Target minimum direct gap 1.263 eV, tolerance 0.040 eV, among 12 crystals that contain selenium. Calculations one candidate at a time, PBE+D3(BJ) in VASP 6.6.1.

Volume per atom of each candidate, from earlier calculations:

```
candidate         volume per atom (Å³)
Mo4Te3Se5 (Cm)                   21.45
Mo4SeS7 (P3m1)                   17.55
PtSn2Se5S (Cm)                   23.77
Hf2Se3S (Cm)                     23.60
YGaSe3 (P3m1)                    26.14
Sn3Se4S2 (P3m1)                  24.54
Ga4Se3S (Pm)                     23.69
ScTa2BiSe8 (P2)                  24.37
Sb4SeS5 (Cm)                     24.06
Bi2As4Te8Se (Cm)                 28.66
AlGaSeS (P3m1)                   22.95
InSbSe3 (R3m)                    25.70
```

Among crystals that contain selenium, those with a larger volume per atom have mostly had a smaller minimum direct gap in earlier results. The choice follows this trend.

The first candidate, ScTa2BiSe8, gives 0.498 eV. Since the value is below the target, Mo4Te3Se5 follows, with its smaller volume per atom of 21.45 Å³. It gives 0.934 eV. A smaller volume per atom should raise the result. Candidate Mo4SeS7 (17.55 Å³) gives 1.258 eV. That matches the target within tolerance. The search ends with this crystal.